**Finding the biaxial strain in the (001) plane that gives Ca3PCl3 (Pm-3m) a chosen strain normal to the plane**

We want the strain normal to the plane of Ca3PCl3 (Pm-3m) to come to -0.7 %, give or take 0.1 %, by changing the biaxial strain in the (001) plane. Each run is a calculation with LDA in CP2K. Only the following settings are available for runs: -3, -1.5, +1.5 and +3 %.

At -3 %, the starting point, the result is 0.7 %.

The value so far is too high. Since a crystal that is stretched in a plane usually gets thinner across it, the next setting should be +1.5 %. The run at +1.5 % gives -0.4 %.

The linear estimate from the last two runs is about +2.7 %. The nearest setting we can use is +3 %, and it yields -0.7 %.

That is within the tolerance, and the search is complete.